## Finding the right thickness of a film with (110) faces for a target work function of Ta3NbC4 (P4/mmm)

Using PBE in Quantum ESPRESSO, we search for the thickness of a film with (110) faces that gives Ta3NbC4 (P4/mmm) a work function of 3.32 eV, within a tolerance of 0.02 eV. Only the settings 4.5, 6.7, 9 and 11.2 Å can actually be computed here.

We start at 9 Å and get 3.56 eV.

The value is too high, and one run alone does not show the direction, so we add a run at 6.7 Å. Result: 3.47 eV.

Closer, but short of the target, so the next run is at 4.5 Å, a bit further. Result: 3.32 eV.

That meets the target, so we stop after three runs.